### ZnO (wurtzite): solving for the thickness of a film with (10-10) faces that yields a given minimum direct gap

At what thickness of a film with (10-10) faces does ZnO (wurtzite) reach a minimum direct gap of 1.07 eV, to within 0.02 eV? To find out, we run PBE calculations in Quantum ESPRESSO 7.5 at several settings. Only the following settings are available for runs: 5.7, 8.5, 11.4 and 14.2 Å.

To begin, we calculate at 5.7 Å. The result is 1.34 eV.
With the first run at the end of the range already too high, every remaining candidate lies on one side. The workflow picks 11.4 Å and obtains 0.93 eV.
Since the runs at 5.7 Å and 11.4 Å bracket the target, the next run is at 8.5 Å, in between. The result is 1.06 eV.
This is within the tolerance of the target, so the search stops here.